At which pressure does the minimum direct gap of SrZr2PbO6 (Pmm2) come to 3.46 eV, within 0.01 eV? I tried to answer this with PBE calculations in GPAW. I could only run the calculations at 0, 2.5, 5 and 7.5 GPa, so the answer has to come from those settings.

I began with 0 GPa, which gives 3.36 eV.

Because I had started at an extreme setting and fallen short, there was only one direction left to go. I moved to 2.5 GPa and obtained 3.39 eV.

The linear estimate from the last two runs is about 8.3 GPa. The nearest setting I can use is 7.5 GPa, which gives 3.46 eV.

Since this is within the tolerance, there was no need for another run.